The question here is at which biaxial strain in the (0001) plane the maximum zone-centre phonon frequency without LO shift of AlP (wurtzite) reaches 439.3 cm⁻¹, within 0.9 cm⁻¹. I answered it with PBEsol calculations in VASP 6.6.1. Results can be computed for -2.25, -1.5, -0.75 and 0 %, but not for any other setting.

The search begins at -1.5 %. Here the result is 445.4 cm⁻¹. The result is above the target. With only one run, the direction is not yet known. A second run at 0 % gives 432.8 cm⁻¹. A straight line through the last two runs reaches the target at about -0.77 %. The nearest available setting is -0.75 %. It gives 439.3 cm⁻¹. At -0.75 %, the value is 439.3 cm⁻¹. This counts as a match for 439.3 cm⁻¹. In total, three runs were made.

All runs are collected in the following table. They appear in the order in which they were done.

| strain (%) | max. phonon at Γ, no LO shift (cm⁻¹) |
|---|---|
| -1.5 | 445.4 |
| 0 | 432.8 |
| -0.75 | 439.3 |